The aim of this search is to find the strain along [0001] under uniaxial stress at which the volume per atom of LuYO3 (P3m1) reaches 13.26 Å³, within 0.01 Å³. Each setting is checked by a calculation with r2SCAN in GPAW 26.7.0. No runs can be made between the listed settings, which are 0, +0.8, +1.6 and +2.4 %.

The initial run is made at 0 % and returns 13.10 Å³.

The value obtained so far is too low. Because stretching a crystal usually gives it more volume, the search moves to +0.8 %, which gives 13.15 Å³.

Drawing a straight line through the two most recent results puts the target near +2.56 %, so the next run uses the closest available setting, +2.4 %, and obtains 13.26 Å³.

The result is within the tolerance, so the workflow accepts it and stops the search.